For YSc2N3 (I4/mmm), we look for the biaxial strain in the (110) plane that brings the volume per atom to 12.17 Å³, within 0.02 Å³. Each setting is calculated with PBEsol, using VASP 6.6.1. The calculations are limited to -2.25, -1.5, -0.75 and 0 %, and no other settings are possible.

We start at -1.5 % and obtain 12.04 Å³. So far the result is too low. From physics we know that stretching a crystal usually gives it more volume. Following that, the next run is at 0 %, which gives 12.32 Å³. A linear estimate through the two latest runs points to about -0.80 %. Taking the nearest setting, -0.75 %, we obtain 12.18 Å³. With this, the target 12.17 Å³ is met within the tolerance. The search is complete.